We searched 11 films that contain selenium for one with an ionisation energy of 4.665 eV (within 0.050 eV). Candidates were calculated one after another with PBE in Quantum ESPRESSO. The mean nearest-neighbour distance of each candidate was already known from earlier calculations and is listed below.

| candidate | crystal structure | film | mean nearest-neighbour distance (Å) |
|---|---|---|---|
| SnPb2Se2S(11-20) | P3m1 | 8.6 Å | 2.77 |
| BaSeO4(100) | Pnma | 9.2 Å | 1.84 |
| Zn4TeSe2S(11-20) | P3m1 | 6.1 Å | 2.41 |
| Zn4CdSe5(11-20) | R3m | 4.1 Å | 2.42 |
| Pb5Te2Se3(100) | C2/m | 12.9 Å | 2.99 |
| Zn2Hg2SeS3(11-20) | P3m1 | 4.1 Å | 2.36 |
| ZnHg2Se2S(010) | Cm | 4.2 Å | 2.41 |
| ZnSe(110) | zinc blende | 12.2 Å | 2.44 |
| Pb4SeS3(10-10) | R-3m | 3.7 Å | 2.68 |
| KIn2AgSe2(11-20) | P-3m1 | 4.1 Å | 2.76 |
| CaSe(001) | rock salt | 8.9 Å | 2.94 |

The choice followed earlier results for films that contain selenium, in which a larger mean nearest-neighbour distance was mostly accompanied by a lower ionisation energy.

1. For CaSe(001), the first candidate, the result was 4.783 eV.
2. This was too high, so a crystal with a larger mean nearest-neighbour distance came next: Pb5Te2Se3(100), whose mean nearest-neighbour distance is 2.99 Å. It gave 4.683 eV.

It was within the tolerance, so this crystal was the one sought and the search stopped.